The question for this part of the work was at what biaxial strain in the (001) plane the in-plane stress of Nb2W2Se7S (Pm) comes to 3.8 GPa, within 0.4 GPa. We answered it with PBE+D3(BJ) calculations in VASP 6.6.1. Our runs are restricted to -2, -1, +1 and +2 %, which means any answer must come from among these points.

A first run at -1 % yielded -2.2 GPa. The value obtained so far was too low, and since more stretching needs more tensile stress, the search moved to +2 %, which gave 3.9 GPa. The run at +2 % gave 3.9 GPa, which satisfies the target of 3.8 GPa. In total the search took two runs.